## Search over biaxial strain in the (010) plane for the band gap of W3MoS8 (Pmm2)

Target: a band gap of 0.726 eV for W3MoS8 (Pmm2), within 0.007 eV. Setting varied: biaxial strain in the (010) plane. Method: LDA in SIESTA. Values are available at -3.6, -2.4, -1.2 and 0 %. Other settings have no entries.

We start at -2.4 %. This gives 0.768 eV. This is above the target, and the direction is not yet known. The next run is at 0 % and gives 0.691 eV. By a straight line through the last two points, the target lies at about -1.1 %. Nearest setting: -1.2 %. Result: 0.724 eV. The run at -1.2 % gives 0.724 eV and meets the target of 0.726 eV. It took three runs in all.